Target: a minimum direct gap of 1.29 eV, within 0.20 eV, among 17 crystals that contain oxygen. Each candidate is calculated in turn with HSE06@PBE in GPAW 26.7.0. Prior to the calculations, each structure was relaxed with PBEsol. For guidance, the table gives the already known mean atomic mass of every candidate.

| candidate | structure | mean atomic mass (u) |
|---|---|---|
| SnO2 | I4_1/amd | 50 |
| YAlO3 | Pnma | 33 |
| Ba2CaTeO6 | I4/m | 54 |
| Li2Ag2I2O | I4/mmm | 71 |
| Ca2MgBi2H4O10 | P-1 | 36 |
| CsRbO2 | Imm2 | 63 |
| Na2NbSbO6 | R-3 | 36 |
| MgCd3O4 | P3m1 | 53 |
| PtPb4O6 | R-3c | 102 |
| LaTaGe2O6 | C2/m | 56 |
| CsCdAs3O6 | R3 | 51 |
| WSnO5 | I4mm | 55 |
| B3AsO6 | C2 | 20 |
| GaAgO2 | P6_3/mmc | 52 |
| SrZrAl2O6 | R32 | 33 |
| RbO | P-62m | 51 |
| CaZrO3 | cubic perovskite | 36 |

Earlier results for crystals that contain oxygen show that those with a higher mean atomic mass mostly have a smaller minimum direct gap. This guides the choice of candidates. Na2NbSbO6 was calculated first and gives 4.75 eV. Next, Li2Ag2I2O, picked for its higher mean atomic mass of 71 u because the last value was too high. It returns 3.39 eV. That is too high, so a crystal with a higher mean atomic mass is next: PtPb4O6, with a mean atomic mass of 102 u. It gives 1.33 eV. Target of 1.29 eV met. This crystal is the one the search was after.